## Candidates for a target band gap among crystals that contain nitrogen

This memo records a search among 14 crystals that contain nitrogen for a band gap of 3.5 eV within 0.1 eV, calculating one candidate at a time with revPBE in ABINIT 10.8.3. Structures: relaxed in advance with PBEsol, not with the method used for these values. Known mean atomic mass for all candidates:

| candidate | mean atomic mass (u) |
|---|---|
| Si3N4 (Fd-3m) | 20 |
| CrN (rock salt) | 33 |
| LiAgH4N2 (Fdd2) | 18 |
| BN (wurtzite) | 12 |
| ZrN (rock salt) | 53 |
| Sc3GaInN5 (I4mm) | 39 |
| Al2GaInN4 (P3m1) | 37 |
| GaInN2 (Cm) | 53 |
| NbN (NiAs type) | 53 |
| MoN (wurtzite) | 55 |
| Sc2Al3Ga3N8 (Pm) | 31 |
| HfSi4GeN8 (I-4) | 34 |
| TiMoN2 (P-6m2) | 43 |
| ScAlInN3 (P3m1) | 38 |

Guide for crystals that contain nitrogen: a higher mean atomic mass mostly means a smaller band gap, according to earlier results.

Candidate 1: NbN. Result: 0.0 eV. The result is below the target, so the next candidate has a lower mean atomic mass: Si3N4, at 20 u. It gives 3.5 eV. This is the crystal sought, and the search ends.